We seek the biaxial strain in the (001) plane at which YH3 (Fm-3m) has an in-plane stress of 1.392 GPa, to within 0.080 GPa, and determine it with r2SCAN calculations in the unnamed code. For this question the available settings are -2.4, -1.2, +1.2 and +2.4 %, and the answer must be drawn from among them.

A first calculation at −1.2 % yields −0.094 GPa.

The value so far is too low. Since more stretching needs more tensile stress, the next setting lies on the side that corrects this, and it is +2.4 %. It gives 1.340 GPa. The target of 1.392 GPa is thus met within the tolerance, and the search ends.